# Selecting from crystals that contain nickel by mean nearest-neighbour distance

Using PET-OMat-S in UPET, candidates from 13 crystals that contain nickel are calculated one after another to find a mean nearest-neighbour distance of 1.9053 Å, within 0.0200 Å. Known in advance, the mean atomic mass of the candidates is shown below.

```
candidate,mean atomic mass (u)
KMgNiIO6 (P312),34.50
MnNiPt (P3m1),102.90
NiAgRu2 (R-3m),92.18
Al4Ni2AgRu (R-3m),54.28
CoNi3 (I4/mmm),58.75
ScNi3 (Cu3Au type),55.26
Ti3NiRh2 (P-3m1),68.02
Pr2Ni2I (P6_3/mmc),105.22
TiNiO3 (R3c),30.91
In2NiCu (C2/m),87.97
VNi2 (I4/mmm),56.11
CoNi5CuPt (I2_12_12_1),76.38
ZrHfNi6 (P-6m2),77.73
```

Earlier results for crystals that contain nickel show that those with a higher mean atomic mass mostly have a larger mean nearest-neighbour distance, and this guides the choice.

A first calculation, for CoNi5CuPt, yields a mean nearest-neighbour distance of 2.4859 Å.

Since the result is above the target, the next candidate has a lower mean atomic mass. The choice is TiNiO3 (30.91 u), which gives 1.9016 Å.

Here the search stops, since this crystal meets the target within the tolerance.